Candidates from films that contain lithium with a required surface energy

The question here is which of 9 films that contain lithium has a surface energy of 1.6 J/m², within 0.1 J/m². The surface energy is calculated one candidate at a time with SevenNet-0+D3(BJ) in SevenNet.

The following table lists the mean nearest-neighbour distance of each candidate, taken from earlier calculations.

```
candidate      crystal structure    film  mean nearest-neighbour distance (Å)
LiCl(110)              rock salt   9.1 Å                               2.4371
Li4WO4(101)                 I4/m   8.7 Å                               1.8942
LiBiO3(11-20)               R-3c   8.2 Å                               1.9651
LiAlO2(11-20)               R-3m   8.4 Å                               1.8845
LiGeBO4(100)                 I-4  11.3 Å                               1.5841
LiInF4(010)                 Pbcn   5.9 Å                               1.9378
CsLiTeO4(100)                I-4  12.1 Å                               2.0059
LiNbO3(11-20)                R3c   5.2 Å                               1.8784
LiTaO3(11-20)                R3c  10.3 Å                               1.9046
```

Earlier results for films that contain lithium show that those with a larger mean nearest-neighbour distance mostly have a lower surface energy. This guides the choice of the next candidate.

Starting with LiNbO3(11-20), we obtain a surface energy of 1.1 J/m².

Since the value is too low, the next candidate is LiGeBO4(100), with a smaller mean nearest-neighbour distance of 1.5841 Å. Its result is 1.6 J/m².

This is the crystal that was looked for, so the search ends here.